# Finding a suitable formation energy among crystals that contain titanium

The aim is to find, among 10 crystals that contain titanium, a crystal whose formation energy is −1.9360 eV/atom to within 0.1000 eV/atom. Candidates were calculated one after another using LDA in SIESTA.

Each candidate is listed below together with its known mean atomic mass.

| candidate | mean atomic mass (u) |
|---|---|
| Ti2Ag (I4/mmm) | 67.87 |
| TiNbW2Si4 (Pmm2) | 77.60 |
| TiN (NiAs type) | 30.94 |
| TiRuCN (R3m) | 43.74 |
| TiTaAlC (P6_3mc) | 66.95 |
| ZrTiC (R3m) | 50.37 |
| PbTiO3 (cubic perovskite) | 60.61 |
| Ti2C (Fd-3m) | 35.91 |
| Ti2NbWO8 (Pm) | 41.71 |
| Sr2TiIrO6 (P4/mmm) | 51.13 |

Within crystals that contain titanium, the mean atomic mass and the formation energy have mostly risen together in earlier results, those with a higher mean atomic mass having a higher formation energy. The next candidate is chosen accordingly.

For TiRuCN, the first candidate, the calculated formation energy is −0.7372 eV/atom. The value lies above the target. TiN, whose mean atomic mass is lower at 30.94 u, is therefore calculated next and gives −2.3211 eV/atom. Linear estimate from the last two points: target at a mean atomic mass of about 34.05 u. Closest remaining candidate: Ti2C, at 35.91 u. Result: −0.7511 eV/atom. The search ends here without a match. Going by the results so far and the rule that guided the search, the wanted crystal should have a mean atomic mass between 30.94 u and 35.91 u, but none of the untried candidates falls in that range. The closest result was that of TiN, at −2.3211 eV/atom.